The question addressed is which pressure brings the lattice parameter a of Ge3SnSe2S2 (Imm2) to 5.6716 Å, within 0.0040 Å. Answers are obtained from PBE calculations carried out in CP2K 2026.2. Calculations are available only at the following settings: 0, 0.5, 1 and 2 GPa.

The first run, at 0 GPa, gives 5.7014 Å.

The result up to this point is too high. Given that pressure usually shortens the lattice parameters, the setting 1 GPa is examined next. It gives 5.6539 Å.

According to a linear estimate based on the last two runs, the target should be met at about 0.63 GPa. At 0.5 GPa, the nearest setting that can be used, the result is 5.6689 Å.

The target of 5.6716 Å is thereby met within the tolerance, and the search stops here.